### The share of Ag replaced by Ni needed for a target density of states near the Fermi level in In2Ag (I4/mcm)

This search looks for the share of Ag replaced by Ni at which the density of states near the Fermi level of In2Ag (I4/mcm) hits 0.517 states/eV per atom to within 0.005 states/eV per atom, using PBE as implemented in VASP. The setup allows runs at 0, 25, 50, 75 and 100 % and at nothing in between.

Our first setting is 0 %. It gives 0.400 states/eV per atom. Because the first run already used an extreme setting and its value was too low, the search can only move in one direction. We tried 25 % next, which gives 0.416 states/eV per atom. We moved in the right direction, just not far enough. The next run is at 75 %, further on, and gives 0.501 states/eV per atom. Right direction, too small a step. So we continue to 100 % and get 0.514 states/eV per atom. This is within the tolerance, and the search is complete after four runs.